### A target band gap among crystals of four elements

Here there are 15 crystals of four elements, and the goal is the one whose band gap comes to 0.87 eV, within 0.20 eV. Each candidate is calculated separately with HSE06@PBE, using GPAW 26.7.0. All crystal structures had been relaxed with r2SCAN before these calculations were run. Here is the mean atomic mass for each candidate, known before we start:

\begin{tabular}{lr}
\hline
candidate & mean atomic mass (u) \\
\hline
Sr2TaInO6 (C2/m) & 57 \\
Al5GaAs2P4 (Cm) & 40 \\
LaHfNO2 (Pmma) & 73 \\
Li2AlGaO4 (Pc) & 22 \\
La2LuAlO6 (C2/m) & 58 \\
TaNbAl2O8 (Cmmm) & 38 \\
Ba3SrNb2O9 (P6\_3/mmc) & 55 \\
MgPbTeSe (R3m) & 110 \\
InAgAsCl (P3m1) & 83 \\
Zn2SiSnN4 (Pc) & 42 \\
Mg2Cd4Se3S3 (P3m1) & 69 \\
ZnCdW2O8 (P2) & 56 \\
Zn2Pb2Se3S (Pm) & 102 \\
CsNaBeF4 (P6\_3) & 34 \\
Al3InBP5 (Cm) & 36 \\
\hline
\end{tabular}

Earlier results for crystals of four elements show that a higher mean atomic mass mostly goes with a smaller band gap, and we use that to pick the next candidate. First up is La2LuAlO6, which gives 5.94 eV. The value lies above the target. A crystal with a higher mean atomic mass should help, so Zn2Pb2Se3S (102 u) is next, giving 1.44 eV. The linear estimate from the last two results is a mean atomic mass of about 108 u. Of those left, MgPbTeSe is nearest, with 110 u, and it comes out at 0.90 eV. So this is the crystal we were looking for.